Among 11 crystals that contain nickel, a crystal is sought whose shear modulus equals 11.55 GPa, within 2.00 GPa. Each candidate is calculated in turn with SevenNet-0 in SevenNet 0.13.0.

Values of the formation energy, taken from earlier calculations, are shown for every candidate in the table.

\begin{tabular}{lrr}
\hline
candidate & structure & formation energy (eV/atom) \\
\hline
Fe4Ni & Fmmm & 0.01 \\
MnFe2CoNi8 & C2/m & -0.04 \\
Ni3PdSiGe3 & Pm & -0.38 \\
Ni2PdPt & C2/m & 0.00 \\
MnCo2Ni & P3m1 & 0.06 \\
MnFeNi6 & P4/mmm & -0.04 \\
Fe2Ni2AuPt3 & Pmm2 & -0.04 \\
Cs2Ni2PdSe4 & C2/m & -0.69 \\
Mg3MnNi8Sn4 & Pm-3m & -0.26 \\
Ni2PdPt & P2/m & 0.01 \\
NiRuSi4 & R-3m & -0.40 \\
\hline
\end{tabular}

Guided by earlier results for crystals that contain nickel, in which a higher formation energy mostly came with a higher shear modulus, the search picks its candidates accordingly.

The search starts with Ni2PdPt (C2/m), whose shear modulus is found to be 62.64 GPa.

Because the last result is too high, NiRuSi4 is chosen next for its lower formation energy, −0.40 eV/atom. It yields 3.42 GPa.

From a straight line through the two latest points, a formation energy of about −0.35 eV/atom is expected to meet the target. Next comes Ni3PdSiGe3, whose formation energy of −0.38 eV/atom is the closest available, with a result of 29.83 GPa.

The search ended without a match. Based on the results gathered and the rule that guided the search, the wanted crystal was expected to have a formation energy between −0.40 eV/atom and −0.38 eV/atom, yet none of the untried candidates fell within that range. The closest result was that of NiRuSi4, at 3.42 GPa.